The aim is to identify the biaxial strain in the (0001) plane for which MgSiN2 (R3m) exhibits a mean nearest-neighbour distance of 1.805 Å within 0.002 Å. The calculations employ PBE as implemented in VASP 6.6.1. The available runs are restricted to settings of -1.5, 0, +1.5 and +3 %.

An initial calculation at 0 % yields 1.794 Å. The current value is too low. As stretching a crystal usually moves its atoms apart, the appropriate next setting is +3 %, for which the calculation returned 1.816 Å. A linear estimate from the last two runs gives about +1.5 %. The nearest setting that can be used is +1.5 %, yielding 1.805 Å. The value thus meets the target of 1.805 Å within the stated tolerance, and the search ends here after three runs.

For reference, the complete sequence of runs is given in the following table.

| strain (%) | mean nearest-neighbour distance (Å) |
|---|---|
| 0 | 1.794 |
| 3 | 1.816 |
| 1.5 | 1.805 |